### How the biaxial strain in the (10-10) plane controls the maximum zone-centre phonon frequency without LO shift of BN (wurtzite)

For BN (wurtzite), the maximum zone-centre phonon frequency without LO shift depends on the biaxial strain in the (10-10) plane. The aim is a maximum zone-centre phonon frequency without LO shift of 1148.84 cm⁻¹, within 2.00 cm⁻¹. We calculate it with PBEsol in GPAW 26.7.0. Only the settings -3, -2, -1 and 0 % can be computed. Values between them are not available.

We begin at 0 %. The result is 1118.54 cm⁻¹. The value from the first run is too low. That run used the outermost setting, so nothing lies further in that direction. We therefore turn to -1 %, and obtain 1132.98 cm⁻¹. A linear estimate from the last two results points to about -2.1 %. We take the closest setting, -2 %, and obtain 1149.08 cm⁻¹. The target of 1148.84 cm⁻¹ is thus met. The search required three runs.

The runs described so far are gathered in the table below, in their original order.

```
strain (%)	max. phonon at Γ, no LO shift (cm⁻¹)
0	1118.54
-1	1132.98
-2	1149.08
```